Among 8 nickel-doped crystals that contain molybdenum, one with a change in volume per atom of -0.862 % (tolerance 0.040 %) is sought. Candidates are calculated one after the other with MACE-MPA-0 in MACE. Previous calculations have established the distance to the site's neighbours of each candidate. These values are collected here.

| candidate | crystal structure | defect | mean distance to neighbours (Å) |
|---|---|---|---|
| Mo | bcc | Ni-doped, cell of 32 atoms | 2.73 |
| IrMo3 | Pm-3n | Ni-doped, cell of 32 atoms | 2.73 |
| VMoN2 | P6_3/mmc | Ni-doped, cell of 32 atoms | 2.12 |
| CoMoSi | half-Heusler | Ni-doped, cell of 24 atoms | 2.42 |
| PtMo3 | Pm-3n | Ni-doped, cell of 32 atoms | 2.75 |
| Al5CuWMo | P4/mmm | Ni-doped, cell of 32 atoms | 2.67 |
| PtIrMo6 | Pm-3 | Ni-doped, cell of 32 atoms | 2.74 |
| Ru6WMo | P-6m2 | Ni-doped, cell of 24 atoms | 2.71 |

The choice of candidates is guided by earlier results for nickel-doped crystals that contain molybdenum, in which a larger distance to the site's neighbours mostly came with a smaller change in volume per atom.

Starting with Ni-doped VMoN2, we obtain a change in volume per atom of -0.316 %. Since the value is too high, the next candidate is Ni-doped CoMoSi, with a larger distance to the site's neighbours of 2.42 Å. Its result is -0.021 %. For Ni-doped CoMoSi the value moved the wrong way, which shows that the distance to the site's neighbours is not the only factor. The search continues from here. Since the value is too high, the next candidate is Ni-doped PtMo3, with a larger distance to the site's neighbours of 2.75 Å. Its result is -0.873 %. This is the crystal that was looked for, so the search ends here.